Screening films with (001) faces by surface energy

I look for a surface energy of 0.351 J/m², within 0.040 J/m², among 10 films with (001) faces. The calculations are done with PET-OMat-S in UPET, one crystal at a time. From earlier calculations I already know the mean nearest-neighbour distance of each candidate:

```
candidate     crystal structure    film  mean nearest-neighbour distance (Å)
BaBr2(001)                 Pnma   9.9 Å                                3.235
VCr2Te4(001)               C2/m  12.3 Å                                2.665
PdSe2(001)                 Pa-3   6.3 Å                                2.476
ZrN(001)              rock salt   9.2 Å                                2.219
CaBi2(001)                 Cmcm   9.0 Å                                3.153
GeSb(001)             rock salt  11.4 Å                                2.758
FeCo5(001)                 P2/m   6.0 Å                                2.471
Li(001)                     fcc  10.8 Å                                3.050
Ca2InN(001)                Cmcm  10.0 Å                                2.528
GeTe(001)                  Pnma   6.4 Å                                2.702
```

For films with (001) faces, I know from earlier results that the surface energy mostly falls as the mean nearest-neighbour distance rises. Where I need a lower surface energy, I pick a candidate whose mean nearest-neighbour distance is larger. I start with GeSb(001), whose surface energy comes out at 0.252 J/m². Too low, then. I move to GeTe(001), whose mean nearest-neighbour distance is smaller at 2.702 Å, and get 0.333 J/m². This is close enough to the target of 0.351 J/m², so I stop here with this crystal after two runs.